Target: a band gap of 1.522 eV for MgZn2CdS4 (P3m1), with a tolerance of 0.010 eV. We vary the strain along [0001] under uniaxial stress and calculate each case with PBEsol+D3(BJ) in GPAW. Structure relaxation was done first, with PBEsol, and the values here build on those structures. Only -3, -1.5, 0, +1.5 and +3 % are possible settings for a run here.

Run one, at 0 %: 1.584 eV. That is too high. One run does not tell us which way to go, so we try +3 % next and get 1.438 eV.

From the last two runs, a straight line gives about +1.3 %. Closest available is +1.5 %, which gives 1.518 eV. That lands within the tolerance around the target 1.522 eV, and we stop.